**Screening crystals that contain vanadium for a target formation energy**

Which of 12 crystals that contain vanadium has a formation energy of -1.0837 eV/atom, within 0.0400 eV/atom? To find out, we calculate the formation energy of one candidate after another with MACE-MPA-0 in MACE 0.3.16.

Previous calculations have established the volume per atom of each candidate. These values are collected here.

```json
[
  {"candidate": "TiVCN", "structure": "P4mm", "volume per atom (Å³)": 9.38},
  {"candidate": "Nb2VCN2", "structure": "P-3m1", "volume per atom (Å³)": 10.32},
  {"candidate": "VCoGe", "structure": "P6_3/mmc", "volume per atom (Å³)": 12.37},
  {"candidate": "Ta2NbVC3", "structure": "R3m", "volume per atom (Å³)": 11.76},
  {"candidate": "V2CoAu", "structure": "P4/mmm", "volume per atom (Å³)": 14.00},
  {"candidate": "VCoNiRuSi8", "structure": "Cm", "volume per atom (Å³)": 14.09},
  {"candidate": "Ta4NbVN6", "structure": "P3", "volume per atom (Å³)": 10.91},
  {"candidate": "V3FeSi4", "structure": "R3", "volume per atom (Å³)": 12.61},
  {"candidate": "Ti7V", "structure": "P-6m2", "volume per atom (Å³)": 16.82},
  {"candidate": "VMoN", "structure": "I4_1md", "volume per atom (Å³)": 11.21},
  {"candidate": "HfNb2VSi8", "structure": "Imm2", "volume per atom (Å³)": 14.79},
  {"candidate": "Ta4VCr2N7", "structure": "C2/m", "volume per atom (Å³)": 9.90}
]
```

Earlier results for crystals that contain vanadium show that those with a larger volume per atom mostly have a higher formation energy. This guides the choice of the next candidate.

A first calculation, for Ti7V, yields 0.0536 eV/atom.

That is above the target, so we choose Ta4VCr2N7, whose volume per atom of 9.90 Å³ is smaller. It gives -0.8520 eV/atom.

To bring the value down, we go to a smaller volume per atom. The candidate TiVCN, at 9.38 Å³, gives -1.0772 eV/atom.

This crystal therefore meets the requirement, which completes the search.